### Screening crystals that contain nitrogen for a specified band gap

Which of 13 crystals that contain nitrogen has a band gap of 3.921 eV, within 0.090 eV? To find out, the band gap was calculated for one candidate after another with r2SCAN+rVV10 in VASP. The crystal structures had already been relaxed with PBEsol before these calculations were done. The mean atomic mass of each candidate is already known and is listed in the table below.

| candidate | structure | mean atomic mass (u) |
|---|---|---|
| W2MoN3 | P-6m2 | 84.28 |
| HfNb4C2N3 | R3m | 61.62 |
| TaNb2N3 | Amm2 | 68.13 |
| YInN2 | R-3m | 57.94 |
| Al5Ga2InAs2N6 | Imm2 | 38.94 |
| Hf4NbN5 | Immm | 87.69 |
| Si3N4 | Fd-3m | 20.04 |
| YSc2AlN4 | Cm | 32.73 |
| InBN2 | R3m | 38.41 |
| GaB4P2N3 | R3m | 21.69 |
| ZrN | zinc blende | 52.62 |
| Sc4AlGa2InN8 | Cm | 35.82 |
| Sc3In2N5 | R-3m | 43.45 |

Previous results indicate that, for crystals that contain nitrogen, those with a higher mean atomic mass tend to have a smaller band gap. I used this to select the candidates.

The search started with Hf4NbN5, giving a band gap of 0.000 eV. Since the result is too low, I moved to Si3N4, whose mean atomic mass is lower at 20.04 u, and this gives 3.970 eV. As this falls within the tolerance, this crystal is the one sought, and no further crystals were examined.